Finding the biaxial strain in the (001) plane that gives KCdSb (P4/nmm) a chosen density

This record follows a search for the biaxial strain in the (001) plane that brings the density of KCdSb (P4/nmm) to 4.738 g/cm³, within 0.008 g/cm³. All runs used PBEsol in VASP 6.6.1. Calculations are available only at the following settings: 0, +1, +2 and +3 %.

A first calculation at 0 % yields 4.853 g/cm³.

The value so far is too high. Since stretching a crystal usually lowers its density, the next run moves to +2 %, which gives 4.738 g/cm³. This meets the target within the tolerance. In total the search took two runs.